### Finding the strain along [0001] under uniaxial stress that gives TiMoSe4 (P-6m2) a chosen transverse strain

At which strain along [0001] under uniaxial stress does the transverse strain of TiMoSe4 (P-6m2) reach -0.095 %, to within 0.010 %? We answer this with PBE+D3(BJ) calculations in the unnamed plane-wave code. Runs are possible only at the following settings: -1.5, -0.75, +0.75 and +1.5 %.

At -0.75 %, the first result is 0.059 %. The current result is too high. We know that a crystal that is stretched in one direction usually shrinks across it, so we move to +0.75 %, and the value there is -0.053 %.

A linear estimate from the last two runs puts the target near +1.31 %. We run at +1.5 %, the closest setting available, and get -0.095 %. This meets the target of -0.095 % within the tolerance, so no further runs are needed. In total the search took three runs.